### Selection of a crystal with a target volume per atom from crystals that contain bromine

A volume per atom of 30.8 Å³, within 0.5 Å³, is the target of this search among 12 crystals that contain bromine. For each candidate, the volume per atom is obtained from a separate PBEsol calculation in Quantum ESPRESSO. Known values of the mean atomic mass for the candidates are collected in the table below.

| candidate | mean atomic mass (u) |
|---|---|
| Cs5Br4Cl (I4/m) | 102 |
| K2CuSbBr6 (Fm-3m) | 74 |
| In2PBr (Ima2) | 85 |
| Mg2PBr (P-6m2) | 40 |
| CsCaBr3 (P6_3/mmc) | 83 |
| Ba10P5Br4Cl (R-3m) | 94 |
| Sr3AsBr3 (Pm-3m) | 82 |
| Al2PBr (Pmn2_1) | 41 |
| Cs2NaYBr6 (Fm-3m) | 86 |
| RbNa3Br4 (Pm-3m) | 59 |
| Li6PBrO5 (F-43m) | 18 |
| Mg2SbBr (P-6m2) | 63 |

Among crystals that contain bromine, earlier results show that the volume per atom is mostly larger where the mean atomic mass is higher. The candidates are chosen with this in mind. As the first candidate, Cs2NaYBr6 is calculated, and its volume per atom comes out as 35.3 Å³. The last result exceeds the target. A candidate with a lower mean atomic mass is therefore calculated: Mg2SbBr (63 u), which yields 29.5 Å³. From the last two results, a linear estimate points to a mean atomic mass of roughly 68 u. Among those left, K2CuSbBr6 is closest with 74 u. It returns 30.6 Å³. This is within the tolerance around the target of 30.8 Å³, so this crystal is the one sought. The search is ended after three runs.